This section reports on a search for the thickness of a film with (010) faces at which ZnGaAgSe3 (Cm) attains a mean nearest-neighbour distance of 2.4134 Å, with a tolerance of 0.0010 Å. All runs use r2SCAN in the unnamed code. It should be noted that results can be obtained only at 4, 6, 8 and 10 Å.

The initial run was made at 6 Å and produced 2.4093 Å. This value is too low, and a single run does not show in which direction to proceed. A second run was therefore made at 4 Å, giving 2.3843 Å. The last step went in the wrong direction, so the next run was made on the other side, at 10 Å. It gave 2.4210 Å. The target is bracketed by the runs at 6 Å and 10 Å. An intermediate setting, 8 Å, gives 2.4130 Å. This lies within the tolerance of the target, and the search is concluded after four runs.